The task is to find the biaxial strain in the (001) plane that brings the mean nearest-neighbour distance of C (diamond) to 1.522 Å, within 0.001 Å. Each run is a PBEsol calculation in VASP 6.6.1. Runs are available only at -3, -2, -1 and 0 %.

The starting point is -1 %. There the value is 1.531 Å. At this point the value is too high. A known fact helps here: stretching a crystal usually moves its atoms apart. It points the search toward -3 %. The value for -3 % is 1.514 Å.

By a linear estimate, the target lies at about -2.1 %. The nearest setting available is -2 %, which yields 1.522 Å. This falls within the tolerance. No further runs are needed.